To locate the strain along [100] under uniaxial stress at which HfO2 (rutile) attains a volume per atom of 12.566 Å³ within 0.006 Å³, we performed PBE calculations in CP2K 2026.2 at several settings. The setup permits computations at 0, +1.2, +2.4 and +3.6 %, and no further settings are included in the series.

We begin at 0 %, where the calculation yields 12.528 Å³. As the current result is too low and stretching a crystal usually gives it more volume, the search continues on the side this indicates, with +2.4 %. That run gives 12.603 Å³.

A linear estimate based on the two latest runs puts the target near +1.2 %. Running at +1.2 %, the nearest available setting, we obtain 12.564 Å³. After three runs, the setting +1.2 % gives 12.564 Å³ and so meets the target of 12.566 Å³.